The biaxial strain in the (0001) plane at which the net spin moment per atom of TiCrSiN (R3m) reaches 0.10 μB within 0.01 μB is sought. It is determined by PBEsol calculations with VASP. Only -2, -1, 0, +1 and +2 % are supported as settings for new runs.

A first run is made at 0 %, giving 0.16 μB.

This is too high, and the direction is not yet known, so a second run is made at +2 %. It gives 0.21 μB.

The linear estimate based on the last two runs is -2.4 %. Taking the nearest available setting, -2 %, yields 0.10 μB.

This result lies within the tolerance of the target value, so no further runs were made.